Among 8 crystals of space group Fm-3m, I searched for a density of states near the Fermi level of 0.676 states/eV per atom within 0.020 states/eV per atom, running revPBE in Quantum ESPRESSO for one candidate at a time. Geometries come from an earlier relaxation with PBEsol. The mean atomic mass of each candidate is already known:

```
candidate   mean atomic mass (u)
Cs2MnTlF6                   63.9
InSn3                      117.7
Ba2CaOsO6                   60.1
Cs2MnTlCl6                  73.8
Ba2NiWSe6                   99.1
Ba2NiWS6                    71.0
InW3                       166.6
Cs2MnTlH6                   53.1
```

Previous results for crystals of space group Fm-3m say that a higher mean atomic mass mostly means a higher density of states near the Fermi level, at least within this group. The search relies on that. Ba2CaOsO6 first: 0.461 states/eV per atom. Too low. Moving to a higher mean atomic mass, I ran Ba2NiWSe6 (mean atomic mass 99.1 u) and got 0.663 states/eV per atom. That is close enough to 0.676 states/eV per atom to be within the tolerance, so this crystal is the one sought.